# Finding the thickness of a film with (101) faces that gives NiPt (P4/mmm) the wanted mean nearest-neighbour distance

At which thickness of a film with (101) faces does the mean nearest-neighbour distance of NiPt (P4/mmm) reach 2.602 Å, within 0.003 Å? We answer this with CHGNet 0.3.0 calculations in the chgnet package. We pick the answer from 4.3, 8.7, 13 and 17.4 Å, because those are the only settings we can run.

Starting at 13 Å, we obtain 2.613 Å.

Since the value is too high and one point gives no direction, we add a run at 8.7 Å, which yields 2.602 Å. The result falls within the tolerance, and we stop after two runs.